The question is at which biaxial strain in the (0001) plane the band gap of AlGa2InO6 (R3) equals 2.49 eV, to within 0.01 eV. It is answered by PBE+D3 calculations carried out in SIESTA 5.4.2. The geometries are those obtained from an earlier relaxation with PBE. Runs are available only at the following settings: -1, -0.5, 0, +0.5 and +1 %.

Starting at +1 %, the result is 2.21 eV. First run: boundary setting, value too low. Consequently only one direction is open. The next run, with 0 %, returns 2.35 eV. The last two results, joined by a straight line, put the target near -1.00 %. The run is made at -1 %, the closest available setting, and gives 2.49 eV. This meets the target: at -1 % the value is 2.49 eV. The search used three runs.